This search looks for the biaxial strain in the (001) plane that gives Al2Cu (I4/mcm) a product of resistivity and mean free path of 7.92 ×10⁻¹⁶ Ω m², within 0.02 ×10⁻¹⁶ Ω m². All runs use r2SCAN in the unnamed plane-wave code. The available settings are 0, +0.8, +1.6 and +2.4 %. No others can be run.

Starting point: +2.4 %. Result: 8.22 ×10⁻¹⁶ Ω m². Run one was at an extreme setting. The value was above the target. Only one direction is left to search. +1.6 % was tried next. Result: 8.18 ×10⁻¹⁶ Ω m². The change was in the right direction. A further step to 0 % gives 7.91 ×10⁻¹⁶ Ω m². This lies within the tolerance. The search ends.